Calculations with PBE, done in Quantum ESPRESSO 7.5, are used to find the share of K replaced by Na at which the mean nearest-neighbour distance of KNbS3 (R3m) comes to 2.5112 Å, within a tolerance of 0.0040 Å. For reference, the available settings are 0, 33.3, 66.7 and 100 %, and no others.

A first run is made at 100 %. The result is 2.4415 Å. Since the first run already used the outermost setting and fell short, only one side of the range is left to try. With 33.3 %, the value comes out at 2.4911 Å. A straight line through the last two runs reaches the target at about 6 %. The nearest available setting is 0 %, which gives 2.5135 Å. With this, the target of 2.5112 Å is reached within the tolerance, and no further runs are needed.